Picking a crystal with a set minimum direct gap from crystals of space group I4/mmm

To find a crystal among 11 crystals of space group I4/mmm with a minimum direct gap of 5.51 eV (within 0.20 eV), I calculated candidates one at a time using LDA in GPAW. For the structures themselves, a prior relaxation with PBEsol was used. The mean atomic mass is already known for every candidate, as listed below.

```
candidate  mean atomic mass (u)
Ta2O5                     63.13
K2HgO2                    62.16
K2ZnF4                    31.37
BaO2                      56.44
K2CaF4                    27.75
K2MgF4                    25.50
BaCu2S2                   65.71
Ca4Bi2O                   84.90
Na2PdH4                   22.35
HfSn2O6                   56.88
Mg4CI4                    68.54
```

For crystals of space group I4/mmm, earlier results suggest that a higher mean atomic mass usually comes with a smaller minimum direct gap, so the choice follows that trend.

For Ta2O5, the first candidate, the calculation gives 1.52 eV. That is too low, so a crystal with a lower mean atomic mass comes next: K2MgF4, whose mean atomic mass is 25.50 u. It gives 6.53 eV. Drawing a straight line through the last two points, the target sits near a mean atomic mass of 33.16 u. The closest remaining candidate is K2ZnF4 at 31.37 u, which gives 5.51 eV. Close enough: this is the crystal that was wanted.